Finding the biaxial strain in the (001) plane at which ZnCd2SeS2 (I-4m2) reaches a set strain normal to the plane

Using Stillinger-Weber in LAMMPS, I search for the biaxial strain in the (001) plane that gives ZnCd2SeS2 (I-4m2) a strain normal to the plane of 0.9 %, with a tolerance of 0.1 %. The available settings are -1, -0.5, +0.5 and +1 %. I cannot run the calculation at any other value.

At +1 %, the first calculation yields -0.9 %. So far the result has been too low. A crystal that is stretched in a plane usually gets thinner across it, which is why I chose -0.5 % for the next run. The result was 0.5 %.

The straight line through the last two results crosses the target at about -0.93 %. At the nearest setting, -1 %, I get 0.9 %. The search is complete after three runs, as the result falls within the tolerance.